The task is to find, among 11 crystals that contain lanthanum, one whose degree of spin polarisation near the Fermi level is 88 % to within 3 %. Each candidate is calculated in turn with WC in SIESTA 5.4.2. The crystal structures used here had been relaxed beforehand with PBEsol. To guide the search, we use the mean atomic mass of each candidate, which is already available:

| candidate | mean atomic mass (u) |
|---|---|
| LaMnRuSi2 (I-4m2) | 70 |
| LaCo5 (P6/mmm) | 72 |
| La2MnSiO6 (P4/mmm) | 46 |
| La2CoSiO6 (P4/mmm) | 46 |
| LaCo2As2 (I4/mmm) | 81 |
| La2NiSiO6 (P4/mmm) | 46 |
| LaFe2RuO6 (R3) | 45 |
| LaCrGe2 (Cmcm) | 84 |
| LaCrAsO (P4/nmm) | 70 |
| La2VCoS6 (P4/mmm) | 58 |
| La2ScTiO6 (Pm) | 47 |

Earlier calculations on crystals that contain lanthanum show that the degree of spin polarisation near the Fermi level mostly decreases as the mean atomic mass increases. This rule, which we apply only to crystals that contain lanthanum, guides the choice.

1. Starting with LaMnRuSi2, we find a degree of spin polarisation near the Fermi level of 11 %.
2. The value falls short, which points to a crystal with a lower mean atomic mass. For LaFe2RuO6 (mean atomic mass 45 u) the calculation yields 85 %.

Since this crystal meets the target, the search is finished after two runs.